# Finding the biaxial strain in the (010) plane that gives Ti2W3 (Fmmm) a chosen volume per atom

At which biaxial strain in the (010) plane does the volume per atom of Ti2W3 (Fmmm) reach 15.959 Å³, to within 0.020 Å³? We answer this with PET-MAD-S 1.6 calculations in UPET. The set of possible settings is limited to -2.25, -1.5, -0.75 and 0 %.

Our first run is at 0 %. It yields 16.084 Å³. The value so far is too high. Since stretching a crystal usually gives it more volume, the next run uses -1.5 %, which gives 15.829 Å³. A linear estimate from the last two runs puts the target near -0.74 %. We run at -0.75 %, the closest setting available, and get 15.959 Å³. That is close enough to the target of 15.959 Å³, and the search stops.